## The biaxial strain in the (001) plane at which SiC (zinc blende) attains a prescribed strain normal to the plane

For SiC (zinc blende), the biaxial strain in the (001) plane is to be found at which the strain normal to the plane equals 0.73 % within 0.20 %. To this end, a series of calculations is performed in LAMMPS 22 Jul 2025 with Tersoff. Runs were possible at -2, -1, +1 and +2 % only, and the discussion below is confined to these settings.

A first run is made at −2 %, yielding 1.53 %. At +1 %, the calculation gives −0.75 %. This setting was selected because the preceding value was too high and because a crystal that is stretched in a plane usually gets thinner across it.

A straight line through the last two results reaches the target at about −0.9 %. The nearest available setting is −1 %, which gives 0.76 %. This lies within the tolerance, and the search therefore ends after three runs.